For Ni4GeSn (P-6m2), a volume per atom of 12.31 Å³ is targeted, with a tolerance of 0.02 Å³. The pressure is varied, and each setting is calculated with PBEsol in VASP. Each calculation must use one of the settings 0, 2.5, 5 and 7.5 GPa. Settings outside this list are not available.

A first calculation is made at 0 GPa. It yields 12.49 Å³.

It is known that pressure lowers the volume per atom. With the current value too high, this fixes the side on which the next setting lies. The run at 2.5 GPa gave 12.32 Å³.

This value is within the tolerance. The search ends after two runs.